# Finding the shear strain between [001] and [110] that gives CoGe (P2_13) a chosen mean nearest-neighbour distance

The shear strain between [001] and [110] is varied until the mean nearest-neighbour distance of CoGe (P2_13), calculated with LDA in CP2K, lies within 0.001 Å of 2.320 Å. The choice is limited to 0, +1.8, +3.6 and +5.4 %, since runs are possible only there.

The first run, at 0 %, gives 2.334 Å. At the first setting, which lies at one end of those available, the value is too high. It follows that the next candidate is +1.8 %. This run gives 2.332 Å.

Continuing in the same direction, a run at +3.6 % gives 2.326 Å. By a straight line through the last two points the target lies at about +5.4 %. The run at +5.4 %, nearest to it, gives 2.320 Å. That is close enough to 2.320 Å. The search needed four runs in all.

The complete set of runs, in chronological order, is given in the table.

| strain (%) | mean nearest-neighbour distance (Å) |
|---|---|
| 0 | 2.334 |
| 1.8 | 2.332 |
| 3.6 | 2.326 |
| 5.4 | 2.320 |